## Matching a target effective electron mass within crystals of three elements

I search 12 crystals of three elements for an effective electron mass of 1.11 mₑ, within 0.03 mₑ, calculating each candidate in turn with PBEsol in SIESTA 5.4.2. Before these calculations, I relaxed the crystal structures with r2SCAN.

I list below the known minimum direct gap of the candidates, as obtained in earlier calculations.

| candidate | minimum direct gap (eV) |
|---|---|
| ScInO3 (R3m) | 2.13 |
| VCoSi (half-Heusler) | 1.04 |
| LiTaN2 (R-3m) | 1.83 |
| CaLa2Se4 (I-42d) | 1.82 |
| HfSnO3 (cubic perovskite) | 1.69 |
| AgC2N3 (Cmcm) | 3.20 |
| Zn4HgTe5 (R3m) | 0.50 |
| ScNbO4 (Cmmm) | 2.11 |
| Mg2Zn3O5 (Imm2) | 1.51 |
| Ti2Si3C5 (R3m) | 1.04 |
| Si3SnO8 (P1) | 3.88 |
| Sc3GaO6 (R3) | 4.30 |

Among crystals of three elements, a larger minimum direct gap has mostly gone with a larger effective electron mass in earlier results, and this guides my choice.

The first candidate is AgC2N3, with an effective electron mass of 0.43 mₑ.

Since this falls short, the next candidate should have a larger minimum direct gap. I choose Sc3GaO6, at 4.30 eV, and get 1.74 mₑ.

From the last two results, a linear estimate puts the target at a minimum direct gap of about 3.77 eV. Among the remaining crystals, Si3SnO8 is closest with 3.88 eV. It gives 1.10 mₑ.

This crystal meets the target, and I end the search.